### AgAuPd2Sn2 (P-3m1): thickness of a film with (10-10) faces needed for a given mean nearest-neighbour distance

Target: a mean nearest-neighbour distance of 2.6363 Å (within 0.0040 Å) for AgAuPd2Sn2 (P-3m1). The thickness of a film with (10-10) faces is varied and each setting is calculated with PBEsol in VASP. Calculations are available only at 4, 8, 12.1 and 16.1 Å.

The search begins at 16.1 Å with a result of 2.7150 Å. Because the first run, at the end of the range, gave too high a value, all remaining candidates lie on one side. The next is 8 Å, with a result of 2.6852 Å. The last step went the right way but not far enough, so 4 Å is next. It gives 2.6354 Å. This value is close enough to 2.6363 Å, so no further runs are needed. Total: three runs.